Runs with PBE+D3(BJ) in GPAW are to find the strain along [1-100] under uniaxial stress at which the mean nearest-neighbour distance of HfS2 (CdI2 type) is 2.5328 Å, within 0.0008 Å. Runs are possible only at -2, -1, 0, +1 and +2 %.

First run at 0 %: 2.5413 Å. The value is too high. Since stretching a crystal usually moves its atoms apart, the next setting is −2 %, which gives 2.5253 Å. By a linear estimate the target lies at about −1.1 %. Next run at −1 %, the nearest setting: 2.5331 Å. The target of 2.5328 Å is met within tolerance, so the search stops here.